# Locating a target band gap among crystals that contain zinc

A band gap of 3.6 eV, to within 0.1 eV, is the aim of a search among 11 crystals that contain zinc. Candidates are calculated one at a time with PBEsol in VASP 6.6.1. Prior to these calculations, the structures had been relaxed with PBE.

For every candidate, the mean atomic mass is already available, as listed below.

| candidate | structure | mean atomic mass (u) |
|---|---|---|
| ZnSnPb4Te6 | P-3m1 | 148.2 |
| ZnAlCuSb2 | Pmmm | 79.9 |
| MgZn2CdO4 | P3m1 | 41.4 |
| MgZn3Cd2O6 | Cm | 45.1 |
| ZnCdSi2O6 | R3 | 33.0 |
| MgZnSn4O10 | Amm2 | 45.3 |
| ZnGa2S4 | Aem2 | 47.6 |
| MgZnGe4O10 | Amm2 | 33.8 |
| MgZnSi4O10 | Amm2 | 22.6 |
| MgZnW2O8 | P2 | 48.8 |
| ZnPtSn8 | C222 | 121.0 |

Earlier results for crystals that contain zinc show that a higher mean atomic mass mostly goes with a smaller band gap. This is used to guide the choice.

For ZnCdSi2O6, taken first, the band gap is found to be 2.7 eV. Too low a value is obtained, so the search moves to a lower mean atomic mass. For MgZnSi4O10, with 22.6 u, the result is 3.6 eV. The target is met by this crystal, so no further candidates are examined.